For GaCuS2 (R-3m), the biaxial strain in the (0001) plane giving a volume per atom of 14.778 Å³ within 0.050 Å³ is located with LDA calculations in SIESTA 5.4.2. Only -3, -1.5, 0, +1.5 and +3 % are supported as settings for new runs.

Starting at 0 %, the result is 15.027 Å³. It is known that stretching a crystal usually gives it more volume. With the current value too high, -1.5 % was therefore chosen next, and 14.770 Å³ was obtained. The target of 14.778 Å³ is thus met within the tolerance, and the search is concluded after two runs.